# Tuning of the in-plane stress of SnO (P4/nmm) by biaxial strain in the (001) plane

At which biaxial strain in the (001) plane does the in-plane stress of SnO (P4/nmm) come to 3.66 GPa, within 0.40 GPa? This is answered by r2SCAN+D3(BJ) calculations carried out in VASP 6.6.1. Results can be obtained at -2, -1, +1 and +2 % and at no intermediate or additional settings.

The first run, at -1 %, gives -1.95 GPa.
It is known that more stretching needs more tensile stress. With the current value too low, +1 % was therefore chosen next, and 1.89 GPa was obtained.
A linear estimate from the last two runs puts the target near +1.9 %. At +2 %, the closest setting available, 3.61 GPa is obtained.
The target of 3.66 GPa is thus met within the tolerance, and the search is concluded after three runs.